At which biaxial strain in the (111) plane does the volume per atom of BeTe (zinc blende) reach 22.030 Å³, within 0.020 Å³? Calculations with CHGNet 0.3.0+D3(BJ) in the chgnet package answer this. Calculations are available only at the following settings: -0.8, 0, +0.8 and +1.6 %.

We start at +0.8 % and obtain 21.844 Å³.

The value so far is too low. Since stretching a crystal usually gives it more volume, the next setting should lie on the side this indicates, so we try +1.6 %. It gives 22.022 Å³.

With this, the target of 22.030 Å³ is met within the tolerance, and the search is complete.